# Looking through single layers that contain chlorine for a wanted electron affinity

Search over 9 single layers that contain chlorine for an electron affinity of 4.5 eV, to within 0.1 eV. Calculations: PBE in GPAW, one crystal at a time. From previous calculations, the band gap of each candidate is as follows.

| candidate | band gap (eV) |
|---|---|
| CdSn2PbCl8 | 2.763 |
| CdGeCl6 | 2.535 |
| Cd2Br3Cl | 3.276 |
| Pb3BrCl5 | 2.980 |
| CdSiCl6 | 3.732 |
| MgBeCl4 | 5.868 |
| MgZnCl4 | 4.514 |
| CdSnCl6 | 2.991 |
| Pb3Br4Cl2 | 2.805 |

In earlier results for single layers that contain chlorine, a smaller electron affinity was mostly found together with a larger band gap. This steers the choice.

1. Started with CdGeCl6. Its electron affinity comes out at 5.2 eV.
2. Since the last result is too high, tried CdSiCl6 (a larger band gap, 3.732 eV) and got 3.9 eV.
3. A straight line through the last two results puts the target at a band gap of about 3.180 eV. Nearest of those left is Cd2Br3Cl, at 3.276 eV, and it gives 4.0 eV.
4. That is below the target. Moved to a smaller band gap with CdSn2PbCl8, at 2.763 eV. Result: 4.1 eV.

Stopping the search here. Judging by the results and the rule behind the search, the wanted band gap should lie between 2.535 eV and 2.763 eV, and there is no untried candidate in that range. Closest so far is CdSn2PbCl8 at 4.1 eV, against a target of 4.5 eV.